**Search over biaxial strain in the (001) plane for the target minimum direct gap of TiSiO4 (Pnc2)**

For TiSiO4 (Pnc2), we vary the biaxial strain in the (001) plane and calculate the minimum direct gap with PBE in Quantum ESPRESSO 7.5 until it meets 2.885 eV, within 0.010 eV. Our setup supports runs at -3, -2, -1 and 0 % only.

A first run at -1 % returns 2.799 eV. The first result falls short of the target, but one point does not fix the direction. A run at -2 % gives 2.847 eV. A straight line through the last two runs reaches the target at about -2.8 %. The nearest available setting is -3 %, which gives 2.889 eV. With the result inside the tolerance around the target of 2.885 eV, the search finishes after three runs.